The task is to find the biaxial strain in the (0001) plane at which Hf3Ti4N7 (R-3m) has a mean nearest-neighbour distance of 2.1838 Å, to within 0.0010 Å. The mean nearest-neighbour distance is calculated with PBE in VASP 6.6.1. Runs are possible at -0.8, 0, +0.8 and +1.6 % and at no other setting.

At +0.8 %, the first calculation gives 2.1906 Å. It is known that stretching a crystal usually moves its atoms apart. Since the value so far is too high, this points the search toward -0.8 %, and that setting gives 2.1766 Å. From a straight line through the two latest points, the target should be near +0.02 %. At 0 %, the nearest possible setting, we get 2.1835 Å. No more runs are needed, since this result is within the tolerance of the target.

The runs described so far are summarised in the following table, in the order they were made.

\begin{tabular}{lr}
\hline
strain (\%) & mean nearest-neighbour distance (Å) \\
\hline
0.8 & 2.1906 \\
-0.8 & 2.1766 \\
0 & 2.1835 \\
\hline
\end{tabular}